# What biaxial strain in the (0001) plane brings the volume per atom of Pb3TeSe2 (P-3m1) to a target value

The question is at which biaxial strain in the (0001) plane the volume per atom of Pb3TeSe2 (P-3m1) reaches 30.964 Å³, within 0.040 Å³. I answered it with calculations using PBEsol in CP2K. Keep in mind that calculations could only be done for -1.5, -0.75, 0, +0.75 and +1.5 %.

Starting at −1.5 %, the result is 30.879 Å³. The value so far is too low. Since stretching a crystal usually gives it more volume, the next setting to try is −0.75 %, which gave 31.091 Å³. No setting hits the target. The target of 30.964 Å³ lies between the results for −1.5 % and −0.75 %, two neighbouring settings, but neither is within tolerance. The closest is −1.5 % at 30.879 Å³, and a straight line between the two results reaches the target at about −1.20 %.